A crystal with a chosen Fermi velocity from among crystals that contain iridium

This search covers 16 crystals that contain iridium and targets a Fermi velocity of 3.66 ×10⁵ m/s within 0.20 ×10⁵ m/s. The Fermi velocity is calculated for each candidate in turn, with PBEsol in Quantum ESPRESSO 7.5. The geometries used here come from earlier relaxations with PBE. The mean atomic mass is already known for each candidate and is listed below.

\begin{tabular}{lrr}
\hline
candidate & structure & mean atomic mass (u) \\
\hline
PtIrW2 & Pmm2 & 189 \\
AgIrW2 & Pmm2 & 167 \\
Co2NiIr & P4/mmm & 92 \\
Ir2Ru & CdI2 type & 162 \\
Co2NiIr & Pmm2 & 92 \\
Co2IrRu & P4/mmm & 103 \\
Co2NiIr & R-3m & 92 \\
Co3Ir & Pmm2 & 92 \\
Al2RhIr & P4/mmm & 87 \\
NiIrRu & P3m1 & 117 \\
CuIrW2 & Pmm2 & 156 \\
IrRu2 & Immm & 131 \\
CoIr & NiAs type & 126 \\
IrW & P4/mmm & 188 \\
IrRu & R-3m & 147 \\
NiCu2Ir & Pmm2 & 95 \\
\hline
\end{tabular}

Earlier results for crystals that contain iridium show that those with a higher mean atomic mass mostly have a higher Fermi velocity, which guides our choice among them. NiCu2Ir comes first, and its Fermi velocity is 2.40 ×10⁵ m/s. The value is too low, and NiIrRu, having a higher mean atomic mass of 117 u, is therefore examined. It gives 3.57 ×10⁵ m/s. With this result the crystal meets the target of 3.66 ×10⁵ m/s, and we stop after two runs.